## Minimum optical phonon frequency of Ba2LaNbO6 (C2/m) as a function of strain along [010] under uniaxial stress

Aim: find the strain along [010] under uniaxial stress at which Ba2LaNbO6 (C2/m) has a minimum optical phonon frequency of 70.13 cm⁻¹, within 1.00 cm⁻¹. Method: PBEsol, run in the unnamed code. No setting other than -1, 0, +1 and +2 % can be run.

A first run is made at 0 %. It gives 64.23 cm⁻¹. That is too low, and one run does not show which way to go. A second run at +1 % gives 55.32 cm⁻¹. On a linear estimate the target lies at about -0.7 %. The nearest setting that can be used is -1 %. It gives 70.54 cm⁻¹. This is close enough, and the search ends.